The biaxial strain in the (001) plane is varied for PrO2 (fluorite). The aim is a volume per atom of 12.63 Å³, with a tolerance of 0.01 Å³. VASP 6.6.1 computes each run with PBEsol. The search is limited to the settings -1.5, -1, -0.5 and 0 %.

First run: at 0 %, the value is 12.81 Å³. The value so far is too high. We know that stretching a crystal usually gives it more volume. The next setting is therefore −0.5 %. It gives 12.72 Å³.

The linear estimate from the last two runs is about −1.00 %. We run the nearest setting, −1 %. The result is 12.63 Å³. The result is close enough to 12.63 Å³. No further run is needed.

Below is the complete list of runs, in the order in which they were done.

| strain (%) | volume per atom (Å³) |
|---|---|
| 0 | 12.81 |
| −0.5 | 12.72 |
| −1 | 12.63 |